The task is to find out at which biaxial strain in the (0001) plane the density of Ni (hcp) equals 8.656 g/cm³, within 0.030 g/cm³, using calculations with EAM in LAMMPS 22 Jul 2025. One practical point before we go on: calculations can be done only at -1.5, 0, +1.5 and +3 %.

For a start, we try 0 %, which gives 8.952 g/cm³.
So far the value is too high. Here some physics helps: stretching a crystal usually lowers its density. Following that, we try +1.5 % and get 8.764 g/cm³.
A straight line through the last two runs reaches the target at about +2.4 %. The nearest setting available is +3 %, and it gives 8.590 g/cm³.
Between +1.5 % and +3 % there are no other settings to try, and the target of 8.656 g/cm³ falls between their results. Neither result is within the tolerance, though. The best we have is +3 %, at 8.590 g/cm³. A straight-line estimate puts the target at about +2.4 %.

The runs described so far are gathered in the table below, from first to last.

| strain (%) | density (g/cm³) |
|---|---|
| 0 | 8.952 |
| 1.5 | 8.764 |
| 3 | 8.590 |